Which of 12 crystals of four elements has a shear modulus of 84.29 GPa, within 3.00 GPa? We answer this by calculating one candidate at a time with SevenNet-l3i5 in SevenNet.

The table below lists the volume per atom of each candidate, known from earlier calculations.

```
candidate    structure  volume per atom (Å³)
Li2NbVO6          P4/m                10.894
InAg2BS4           I-4                20.827
Ta3Mo3Si2C4      P-3m1                12.660
YAlGa2N4         P-42m                13.174
CoNiPt2Si8         R3m                14.471
NaLiAl2S4         P3m1                22.337
MgZnCd2O4         Amm2                14.549
In2Ni6BiSb        Pmm2                16.276
KNaCo4Se4         C2/m                19.331
Lu4MgHgS8        F-43m                24.238
Mn4ZnCdS8        F-43m                17.521
Sr2SiGeO6         Pmma                10.766
```

Earlier results for crystals of four elements show that those with a larger volume per atom mostly have a lower shear modulus. This guides the choice of the next candidate.

We begin with YAlGa2N4. Result: 51.85 GPa.

That is too low, so a crystal with a smaller volume per atom is next: Sr2SiGeO6, with a volume per atom of 10.766 Å³. It gives 114.63 GPa.

A straight line through the two latest points gives a volume per atom of about 11.930 Å³. The nearest candidate left is Ta3Mo3Si2C4 (12.660 Å³), which gives 70.86 GPa.

Linear estimate from the last two points: a volume per atom of about 12.079 Å³. The closest remaining candidate is Li2NbVO6, at 10.894 Å³, and it yields 85.88 GPa.

Hence this crystal is the one we set out to find, and the search ends.